### Pressure of Ta (bcc) as a function of isotropic strain

At which isotropic strain does Ta (bcc) reach a pressure of -14.8 GPa, to within 0.6 GPa? This is settled by r2SCAN calculations run in the unnamed code. Of all possible settings, only +0.5, +1, +1.5, +2, +2.5 and +3 % can be used in a run.

The search starts at +2.5 %, which gives -13.1 GPa. Current result is too high, and compressing the lattice raises the pressure. That points to +3 %, which comes out at -15.2 GPa. Close enough to -14.8 GPa. Done after two runs. Exactly -14.8 GPa would correspond to about +2.905 %, interpolated between runs.